We want to find the biaxial strain in the (0001) plane at which ZrMoTeSe3 (P3m1) has a density of 6.717 g/cm³, within 0.010 g/cm³. The runs are done with rev-vdW-DF2, using VASP. The calculations are limited to a fixed set of settings, namely -2.4, -1.6, -0.8 and 0 %, and no values in between are available.

We begin at −1.6 % and obtain 6.637 g/cm³. The value so far is too low. Since stretching a crystal usually lowers its density, the next setting should lie on the side this indicates, and so we take −2.4 %, which gives 6.720 g/cm³. That lies within the tolerance of the target, so the search ends here. If we interpolate between the runs, the value of exactly 6.717 g/cm³ falls near −2.371 %.